This brief records a search for the thickness of a film with (110) faces that brings the mean nearest-neighbour distance of Ga2GeS (I-42d) to 2.3918 Å, to within 0.0010 Å, using MACE-MPA-0+D3(BJ) as implemented in MACE 0.3.16. Results can be obtained at 4, 7.9, 11.9 and 15.8 Å. Intermediate or additional settings are not available.

The first run, at 15.8 Å, gives 2.3964 Å. An extreme setting was used for the first run, and the resulting value exceeded the target. The remaining settings all lie on one side of it. Of these, 7.9 Å came next and gave 2.3860 Å. The results at 7.9 Å and 15.8 Å enclose the target. The next run, at 11.9 Å, gives 2.3920 Å. The value is sufficiently close to the target of 2.3918 Å, and the search is complete after three runs.